This section finds the biaxial strain in the (001) plane that gives PbTiO3 (P4mm) a minimum direct gap of 2.395 eV, within 0.020 eV. All runs used r2SCAN as implemented in VASP 6.6.1. Structural relaxation had been done with PBEsol before these calculations. Only 0, +0.75, +1.5 and +2.25 % are available as settings for the runs.

At 0 %, the result is 2.592 eV. Since the first run used an extreme setting and came out too high, the search could only continue in one direction. +0.75 % was next and gave 2.405 eV. The target was 2.395 eV, and this result is within the tolerance. The search ended after two runs.